Calculations with PET-OMat-S in UPET 0.3.1 are used to find the share of Al replaced by Pb at which the lattice parameter a of Al4Sb3As (I-42m) comes to 6.29 Å, within 0.01 Å. The available runs cover 0, 6.25, 12.5 and 25 % and nothing in between.

The search opens at 12.5 %, where the result is 6.19 Å. This falls short of the target, but with only one result the direction is unclear. A second run at 0 % gives 6.11 Å. Drawing a straight line through the last two points puts the target near 28.1 %. The closest setting we can use is 25 %, and it yields 6.29 Å. This lies close enough to the target to end the search.